Which of 10 crystals of space group I4_1/amd has an elastic constant C13 of 142.32 GPa, within 5.00 GPa? Candidates are calculated one at a time with PET-MAD-S 1.6 in UPET.

For each candidate, the volume per atom has been calculated before. These values are summarised in the table that follows.

| candidate | volume per atom (Å³) |
|---|---|
| NbCu | 15.1 |
| TiRu2 | 14.3 |
| CaWO4 | 15.1 |
| La2BiTe | 35.5 |
| SiO2 | 8.5 |
| BaLi4P2 | 25.2 |
| HfO2 | 14.0 |
| ZrO2 | 14.4 |
| SrWO4 | 16.9 |
| ZrTiC2 | 11.8 |

The choice of candidates is guided by earlier results for crystals of space group I4_1/amd. In these, the elastic constant C13 is mostly lower when the volume per atom is larger.

The first calculation, for BaLi4P2, gives 12.01 GPa. The result is below the target. A smaller volume per atom is chosen next: ZrTiC2, with 11.8 Å³, which gives 97.78 GPa. This result is too low, so the next candidate should have a smaller volume per atom. It is SiO2, with a volume per atom of 8.5 Å³, and gives 144.17 GPa. The crystal therefore meets the target. No further candidates were examined.